# Antimony-doped crystals screened by maximum gap near the Fermi level

Among 16 antimony-doped crystals, one with a maximum gap near the Fermi level of 2.97 eV, within 0.07 eV, was sought. Each candidate was calculated in turn with PBEsol in VASP 6.6.1. The table below lists the distance to the site's neighbours of the candidates, taken from earlier calculations.

| candidate | crystal structure | defect | mean distance to neighbours (Å) |
|---|---|---|---|
| SiGeSnN4 | Pm | Sb-doped, cell of 28 atoms | 2.084 |
| In2Si2O7 | C2/m | Sb-doped, cell of 33 atoms | 1.963 |
| Si3GeO8 | Cmmm | Sb-doped, cell of 24 atoms | 2.041 |
| SiSnC2 | P3m1 | Sb-doped, cell of 32 atoms | 2.171 |
| ZnSnP2 | I-42d | Sb-doped, cell of 32 atoms | 2.603 |
| Ga5BAs6 | Pmm2 | Sb-doped, cell of 24 atoms | 2.575 |
| MoTeS | – | Sb-doped, sheet, cell of 36 atoms | 2.762 |
| SiGe4SnN8 | C2/m | Sb-doped, cell of 28 atoms | 2.087 |
| TiSi4C5 | R3m | Sb-doped, cell of 40 atoms | 2.075 |
| Si11Sn | P-4m2 | Sb-doped, cell of 48 atoms | 2.576 |
| Si7Ge5N16 | P1 | Sb-doped, cell of 28 atoms | 2.064 |
| Si4Sn | C2/m | Sb-doped, cell of 30 atoms | 2.605 |
| ZnGa2O4 | spinel | Sb-doped, cell of 28 atoms | 2.153 |
| C | diamond | Sb-doped, +0.5% biaxial strain in the (111) plane, cell of 32 atoms | 1.918 |
| Mg2SeS | R3m | Sb-doped, cell of 28 atoms | 2.798 |
| MgSe | rock salt | Sb-doped, cell of 32 atoms | 2.826 |

For antimony-doped crystals, earlier results indicated that the maximum gap near the Fermi level is mostly smaller where the distance to the site's neighbours is larger. This was used to pick candidates.

First, Sb-doped Si7Ge5N16 was calculated, giving 1.89 eV. Being too low, this pointed to a crystal with a smaller distance to the site's neighbours. The choice was Sb-doped C, with 1.918 Å, and it gave 3.00 eV. With this, the crystal matching 2.97 eV had been found, after two runs.